## Searching crystals of two elements for a given volume per atom

Question: which of 12 crystals of two elements has a volume per atom of 14.2 Å³, within 0.7 Å³? The volume per atom is calculated with PBEsol in the unnamed code, one candidate at a time.

The mean atomic mass of each candidate is already known:

| candidate | mean atomic mass (u) |
|---|---|
| Pd2Ge (P-62m) | 95.2 |
| MgSe (rock salt) | 51.6 |
| HgTe (I-4m2) | 164.1 |
| Nb3N5 (Cmcm) | 43.6 |
| SrSi (Cmcm) | 57.9 |
| HgTe (zinc blende) | 164.1 |
| TiTe2 (P4/mmm) | 101.0 |
| Mg2Sn (cubic Laves) | 55.8 |
| BiP (WC type) | 120.0 |
| SiO2 (P6_422) | 20.0 |
| SrO (P6_3mc) | 51.8 |
| LuH2 (fluorite) | 59.0 |

In crystals of two elements, the volume per atom is mostly larger where the mean atomic mass is higher. Earlier results show this, and we use it to choose.

First candidate: TiTe2, giving 29.1 Å³.

Too high. Next comes a crystal with a lower mean atomic mass, SiO2 (20.0 u). Result: 13.8 Å³.

This meets the target: SiO2, with 13.8 Å³. It took two runs.